# The minimum direct gap of crystals of space group Fmm2: looking for a match

The task is to find, among 13 crystals of space group Fmm2, one whose minimum direct gap equals 0.78 eV to within 0.10 eV. Candidates are calculated one after another with PBE+D3(BJ), using VASP. For each candidate, the volume per atom is already known from previous calculations:

<table>
<tr><th>candidate</th><th>volume per atom (Å³)</th></tr>
<tr><td>AlB4P5</td><td>17.1</td></tr>
<tr><td>Zr2TiSnN4Cl4</td><td>18.9</td></tr>
<tr><td>Cu2WSe2S2</td><td>21.6</td></tr>
<tr><td>AlB6N7</td><td>9.4</td></tr>
<tr><td>AlB7As8</td><td>18.4</td></tr>
<tr><td>AlB7P8</td><td>16.1</td></tr>
<tr><td>ScB6N7</td><td>9.3</td></tr>
<tr><td>AlB7N8</td><td>9.4</td></tr>
<tr><td>ZrHf2TiBr4N4</td><td>20.4</td></tr>
<tr><td>Cu2SiP2Cl2</td><td>20.9</td></tr>
<tr><td>InB6N7</td><td>9.9</td></tr>
<tr><td>AlB4N5</td><td>10.0</td></tr>
<tr><td>TiCu2P2Cl2</td><td>19.9</td></tr>
</table>

The choice of candidates is guided by a trend seen in earlier results for crystals of space group Fmm2, in which a larger volume per atom is mostly accompanied by a smaller minimum direct gap. The first calculation, for AlB4N5, yields 2.97 eV. Since the value is too high, the next candidate should have a larger volume per atom. Zr2TiSnN4Cl4, with 18.9 Å³, gives 1.34 eV. With the value above the target, Cu2SiP2Cl2 is chosen for its larger volume per atom of 20.9 Å³. Its result is 0.75 eV. The result identifies this crystal as the one sought, which concludes the search.